We want to find the pressure at which the longitudinal speed of sound of PbTiO3 (P4mm) reaches 6.547 km/s, within 0.100 km/s. To answer this, we run calculations with PET-OMAD-S in UPET. Only the settings 0, 5, 10 and 20 GPa are open to us for calculations.

We begin with a run at 5 GPa, which gives 5.255 km/s. The value lies below the target. Since a single run does not tell us the direction, we try 20 GPa next and obtain 6.614 km/s. This lies within the tolerance of the target, so the search ends after two runs. An interpolation between the runs gives about 19.26 GPa as the setting for exactly 6.547 km/s.